To find the biaxial strain in the (100) plane at which Al2AsPO8 (P222) has a density of 2.810 g/cm³ (within 0.007 g/cm³), I ran PBE+D3(BJ) calculations in VASP. We can run the calculations at -2.4, -1.6, -0.8 and 0 % and at no other setting.

Starting at 0 %, the result is 2.722 g/cm³. So far the value is too low. The next setting follows from the fact that stretching a crystal usually lowers its density, which points to −0.8 %. Its result is 2.765 g/cm³. A straight line through the last two runs reaches the target at about −1.64 %. The nearest available setting is −1.6 %, which gives 2.808 g/cm³. That meets the target within the tolerance, and the search ends there.